Using Quantum ESPRESSO at the PBEsol level, we search for the strain along [110] under uniaxial stress that brings the phonon-limited hole mobility at 300 K along the stress of GaAs (zinc blende) to 1436 cm²/(V s) within 50 cm²/(V s). Mobilities combine HSE06 bands (VASP) with GGA electron–phonon couplings (Quantum ESPRESSO). We considered exclusively the values -1.5, -1, -0.5 and 0 %.

At 0 %, the initial calculation yields 402 cm²/(V s). Here the first setting, taken from one end of the range, gave too low a result. Consequently, the search moves to -1 %, which gives 1060 cm²/(V s). The linear estimate from the last two runs is about -1.57 %. At -1.5 %, nearest to it, the result is 1431 cm²/(V s). Since this matches the target of 1436 cm²/(V s) within the tolerance, no further runs are needed.